Finding the share of S replaced by Cl that gives Mo3SeS5 (Cm) the wanted distance to the site's neighbours

This search concerns Mo3SeS5 (Cm). We want the share of S replaced by Cl at which its distance to the site's neighbours is 2.3858 Å, within 0.0060 Å. All runs use LDA in CP2K 2026.2. Pick the setting from this list: 0, 6.67, 10 and 20 %. Other values cannot be run.

The search starts at 20 %, with a result of 2.5153 Å. The first run used the setting at one end of the range, and its value is too high. Only settings on one side are left. The next run uses 6.67 %. It gives 2.4720 Å.

We keep going in the same direction. At 0 % we get 2.3898 Å. This is within the tolerance, so the search ends.

The table below lists all runs in the order in which they were made.

| share replaced (%) | mean distance to neighbours (Å) |
|---|---|
| 20 | 2.5153 |
| 6.67 | 2.4720 |
| 0 | 2.3898 |